## Screening crystals that contain gallium for a target maximum zone-centre phonon frequency without LO shift

I search 13 crystals that contain gallium for a maximum zone-centre phonon frequency without LO shift of 248.0 cm⁻¹, within 20.0 cm⁻¹, calculating each candidate in turn with PET-OMAD-S in UPET. For each candidate, the mean nearest-neighbour distance from earlier calculations is:

```
candidate    structure  mean nearest-neighbour distance (Å)
Al4Ga2Sb5N        P3m1                                2.470
GaAl3N4          P-4m2                                1.902
Ga3InSb4         P-4m2                                2.673
Ga3In3As2P4         Cm                                2.417
BaMgGa3          I-4m2                                2.813
GaCuSeS             Cc                                2.300
GaBN2              R3m                                1.649
Sc5GaN6           C2/m                                2.196
GaBiS3             R3c                                2.447
GaIn3AsN3         P3m1                                2.184
GaMoAs            I4mm                                2.648
GaInAsN            R3m                                2.238
Al2GaInN4         P3m1                                1.931
```

The choice follows what earlier results show for crystals that contain gallium, namely that the maximum zone-centre phonon frequency without LO shift tends to fall as the mean nearest-neighbour distance rises.

The first candidate is GaBiS3, with a maximum zone-centre phonon frequency without LO shift of 317.9 cm⁻¹. The result is above the target. Next is Al4Ga2Sb5N, with a larger mean nearest-neighbour distance of 2.470 Å, which gives 700.0 cm⁻¹. The rule of thumb fails for Al4Ga2Sb5N: its result is further from the target. So the mean nearest-neighbour distance does not settle it, and I keep searching. Since the value exceeds the target, a candidate with a larger mean nearest-neighbour distance is chosen, namely BaMgGa3 (2.813 Å). The calculation yields 220.9 cm⁻¹. Drawing a straight line through the last two points, I expect the target near a mean nearest-neighbour distance of 2.794 Å. I take Ga3InSb4, at 2.673 Å the nearest one left, and get 212.0 cm⁻¹. With Ga3InSb4 the result went the wrong way, which shows that the mean nearest-neighbour distance is not the only factor. I carry on. Since the value is below the target, the next choice is GaMoAs, whose mean nearest-neighbour distance is smaller at 2.648 Å. The result is 246.4 cm⁻¹. This is the crystal I was looking for, so the search ends here.